### Search over strain along [0001] under uniaxial stress for the maximum zone-centre phonon frequency without LO shift of Si2Ge (P3m1)

Goal: find the strain along [0001] under uniaxial stress at which the maximum zone-centre phonon frequency without LO shift of Si2Ge (P3m1) reaches 485.63 cm⁻¹, within 0.80 cm⁻¹. Calculations with PET-OMat-S in UPET. The available settings are -3, -2, -1 and 0 %, and no others can be run.

At -3 % the result is 492.15 cm⁻¹.
Too high on the first run, which already used an extreme setting. The search can only continue on the opposite side. -2 % gives 485.52 cm⁻¹.
This is within tolerance of the target, so the search ends.
For exactly 485.63 cm⁻¹, interpolation gives about -2.02 %.